Among 12 crystals of four elements, the search looks for a volume per atom of 22.68 Å³, within 0.70 Å³. Each candidate is calculated in turn with PET-OMat-S in UPET. Already available for all candidates is the mean atomic mass:

| candidate | mean atomic mass (u) |
|---|---|
| Ta3SbN4O4 (Cm) | 65 |
| In3SbTe5Se (Cm) | 118 |
| TiSn3Se2S6 (C2) | 63 |
| ZnCd3Se3S (Pm) | 84 |
| Mg2BiSbN4 (I-4m2) | 54 |
| Y2ScAlN4 (R3m) | 38 |
| TiMn2SnO6 (R3) | 37 |
| Hf2Si2TeS (P4mm) | 95 |
| ZrNb2SiO8 (Pmm2) | 36 |
| K2Hg3Ge2S8 (C2) | 72 |
| TiAlBi2O6 (Fm-3m) | 59 |
| Ti2Ta2VN5 (I4mm) | 58 |

The choice is guided by earlier results for crystals of four elements: where the mean atomic mass is higher, the volume per atom is mostly larger as well.

Calculated first, TiAlBi2O6 has a volume per atom of 11.71 Å³. To bring the value up, Hf2Si2TeS follows, whose mean atomic mass of 95 u is higher. Result: 19.55 Å³. Joining the last two results by a straight line points to a mean atomic mass of about 109 u. Among the rest, In3SbTe5Se, at 118 u, is closest. Its result is 33.26 Å³. After three runs, the search stops without a result. The results so far and the rule behind the search put the mean atomic mass of the wanted crystal between 95 u and 118 u. No untried candidate lies in that range. The closest result was Hf2Si2TeS, with 19.55 Å³.